### Finding a crystal with a given band gap among crystals of space group P3m1

Which of 13 crystals of space group P3m1 has a band gap of 2.74 eV, within 0.20 eV? We calculated the band gap with G0W0@PBE in VASP, one candidate at a time. We took the structures from earlier relaxations with PBEsol.

Below, the candidates are listed with their known mean atomic mass.

\begin{tabular}{lr}
\hline
candidate & mean atomic mass (u) \\
\hline
AgSbSe2 & 96.89 \\
Al3As2P & 43.63 \\
AlB3N4 & 14.43 \\
ZnBeHgTe3 & 109.63 \\
Al5InN6 & 27.81 \\
LiAgB2H8 & 12.04 \\
MgZn2O3 & 33.84 \\
Ga3AlAs4 & 66.98 \\
AlGaInAs3 & 72.72 \\
ScAlAs2 & 55.45 \\
AlGaBAs3 & 55.38 \\
LaAlInN3 & 53.79 \\
AlGaIn2P4 & 56.28 \\
\hline
\end{tabular}

Earlier results for crystals of space group P3m1 show that those with a higher mean atomic mass mostly have a smaller band gap. We used this to guide the choice. The first calculation, for ZnBeHgTe3, gives 1.20 eV. The value is too low. The next candidate, AlGaInAs3, has a lower mean atomic mass of 72.72 u and gives 0.90 eV. AlGaInAs3 does not follow the rule of thumb, since its result lies further from the target. The mean atomic mass is not the only factor. To raise the result, we chose MgZn2O3, whose mean atomic mass is lower (33.84 u). This gives 2.74 eV. The result is within the tolerance, so the search ends with this crystal after three runs.